The search here runs through 13 films that contain indium, looking for an electron affinity of 3.60 eV within 0.04 eV. Each candidate is calculated in turn with r2SCAN, using VASP.

Previous calculations supply the band gap for all of the candidates, collected here.

| candidate | crystal structure | film | band gap (eV) |
|---|---|---|---|
| Al2InSb3(100) | Imm2 | 8.9 Å | 1.07 |
| In3SbAsP(010) | Cm | 8.9 Å | 1.28 |
| In5Sb2P3(11-20) | R3m | 4.3 Å | 1.74 |
| In5AsP3N(010) | Imm2 | 8.2 Å | 0.58 |
| ScAl2InN4(11-20) | P3m1 | 5.0 Å | 1.31 |
| In2SbAs(11-20) | R3m | 4.5 Å | 1.56 |
| Al3GaIn2As3P3(010) | Cm | 12.1 Å | 1.50 |
| AlIn4Sb5(010) | Cm | 4.6 Å | 1.40 |
| AlIn2SbAs2(11-20) | P3m1 | 6.5 Å | 0.64 |
| GaInAsN(11-20) | P3m1 | 7.5 Å | 0.83 |
| Ga3In2As4P(11-20) | R3m | 8.2 Å | 1.41 |
| InCl(001) | Cmcm | 9.0 Å | 2.16 |
| AlInAs2(11-20) | R3m | 8.4 Å | 1.55 |

A useful pattern holds for films that contain indium in earlier results: a larger band gap mostly comes with a smaller electron affinity. The search starts with Al2InSb3(100), which gives 3.94 eV. Above the target, then. Next in line is Ga3In2As4P(11-20), chosen for its larger band gap of 1.41 eV, and it gives 3.85 eV. Since the value is above the target, In5Sb2P3(11-20) follows, its band gap of 1.74 eV being larger. It returns 3.60 eV. This is the crystal the search was looking for, found after three runs.